To find the share of Br replaced by Cl at which Cs2CdPbBr6 (P4/mmm) has a volume per atom of 34.80 Å³ (within 0.30 Å³), I did a series of SevenNet-0 runs with SevenNet 0.13.0. The set-up only allows runs at 0, 16.7, 50, 83.3 and 100 %, so I can't check any intermediate values.

Starting at 100 %, I obtained 34.19 Å³.

The first run used a setting at one end of the range, and its result was too low. That leaves only the settings on one side, so I tried 83.3 % next, which gave 34.94 Å³.

That falls within the tolerance, so no further runs were needed.